## Search over the pressure for a desired mean nearest-neighbour distance of YHF (half-Heusler)

Which pressure gives YHF (half-Heusler) a mean nearest-neighbour distance of 2.3752 Å, within 0.0050 Å? To find out, we ran MACE-MPA-0 calculations in MACE 0.3.16 at several settings. Only the settings 0, 4, 8 and 12 GPa were available for the runs.

We begin at 12 GPa, which yields 2.2651 Å. With the value too low, the choice of the next setting follows from the fact that pressure usually brings the atoms closer together. Accordingly, 4 GPa is tried next, and it yields 2.3278 Å. A straight line through the last two runs reaches the target at about −2.0 GPa. The nearest available setting is 0 GPa, which gives 2.3722 Å. Since this matches the target of 2.3752 Å within the tolerance, no further runs are needed.